## Share of P replaced by As needed to reach a target transverse speed of sound for AlGa2P3 (Cc)

Using MACE with MACE-MPA-0, we look for the share of P replaced by As at which the transverse speed of sound of AlGa2P3 (Cc) comes to 2.83 km/s, to within 0.04 km/s. At settings other than 16.7, 50, 83.3 and 100 %, no runs can be done.

First run: 100 %, giving 2.68 km/s.

Too low: that was the outcome of the first run, made at the end of the available range. With the search now confined to one side, 83.3 % is tried next and gives 2.82 km/s. This falls within the tolerance, so the search for 2.83 km/s ends with two runs.